Here is a search problem. For La2YAl3O9 (Cmmm), at which biaxial strain in the (001) plane does the mean nearest-neighbour distance come to 2.0540 Å within 0.0007 Å? The runs use SevenNet-0 in SevenNet. Keep in mind that results can be obtained for 0, +1.2, +2.4 and +3.6 % only, so those are the settings we can check.

Run one is at +3.6 % and yields 2.0561 Å.

So far the result is too high. Here it helps that stretching a crystal usually moves its atoms apart. Following that, we move to +2.4 %, which gives 2.0527 Å.

Neither +2.4 % nor +3.6 % gives a result within the tolerance, although the target of 2.0540 Å lies between them and they are neighbouring settings. The nearer one is +2.4 %, at 2.0527 Å. If we join the two results with a straight line, the target is reached at about +2.9 %.